We sought the biaxial strain in the (001) plane at which the effective hole mass of Mg2Zn3O5 (Imm2) reaches 1.176 mₑ to within 0.006 mₑ, using LDA calculations in SIESTA. Prior to these calculations, all structures were relaxed with r2SCAN. Runs are available at -1, -0.5, 0, +0.5 and +1 % and at no other settings.

At 0 %, the initial run gave a value of 1.198 mₑ. As this exceeds the target and the direction of change was not yet known, we performed a further calculation at +0.5 %, which yielded 1.223 mₑ. A linear estimate based on the last two runs places the target near -0.44 %. We therefore calculated at -0.5 %, the closest available setting, and obtained 1.177 mₑ. The search therefore converged at -0.5 %, with 1.177 mₑ, after three runs.